The aim is to find the strain along [11-20] under uniaxial stress at which the density of CoPtO2 (R-3m) equals 11.94 g/cm³ to within 0.01 g/cm³. Calculations were performed with PBEsol in VASP 6.6.1. The computed settings are restricted to -4.5, -3, -1.5 and 0 %.

Starting at 0 %, the calculation gives 11.77 g/cm³. The value obtained so far is too low, and stretching a crystal usually lowers its density. The search therefore moved to -1.5 %, where the result is 11.85 g/cm³. The last two results, connected by a straight line, meet the target at about -3.2 %. At -3 %, the closest available setting, the result is 11.94 g/cm³. This meets the target within the tolerance, so the search terminates.